At what biaxial strain in the (001) plane does the density of YScInN3 (Imm2) come to 6.41 g/cm³, within 0.01 g/cm³? To find out, we ran PET-OMAD-S calculations in UPET at several settings. Runs are only possible at the following settings: -2.4, -1.6, -0.8 and 0 %.

Starting from −2.4 %, the result is 6.55 g/cm³.

Our current value is too high. Physics points the way here: stretching a crystal usually lowers its density. Following that, we moved to −0.8 % and obtained 6.41 g/cm³.

With that, the result sits within the tolerance of the target, and the search closes after two runs.